Target: a maximum zone-centre phonon frequency without LO shift of 367.0 cm⁻¹, within 4.0 cm⁻¹, among 10 crystals that contain arsenic. Method: PBE+D3 in VASP, one candidate per run. The table below summarises the mean nearest-neighbour distance for each candidate, taken from earlier calculations.

```
candidate,structure,mean nearest-neighbour distance (Å)
NaAs,P4/mmm,2.948
AlInAsP,R3m,2.481
Al3InAs4,P-43m,2.496
Mg3As2,P-3m1,2.657
In2AsP,P-4m2,2.595
CaLiGaAs2,P3m1,2.574
Al3SbAs2,I-4m2,2.518
GaAlAs2,P-4m2,2.467
LiAsSe2,C2/m,2.501
InB3As4,P-43m,2.209
```

The choice of candidates is guided by a trend seen in earlier results for crystals that contain arsenic: where the mean nearest-neighbour distance is larger, the maximum zone-centre phonon frequency without LO shift is mostly lower.

Candidate 1 is LiAsSe2, giving 266.7 cm⁻¹. The value is too low, so the search turns to a smaller mean nearest-neighbour distance: InB3As4, at 2.209 Å, gives 585.5 cm⁻¹. The straight line through the two latest results reaches the target at a mean nearest-neighbour distance near 2.409 Å, so GaAlAs2, at 2.467 Å the nearest remaining choice, is calculated next. It gives 364.8 cm⁻¹. This crystal is the one that was looked for, so the search ends here.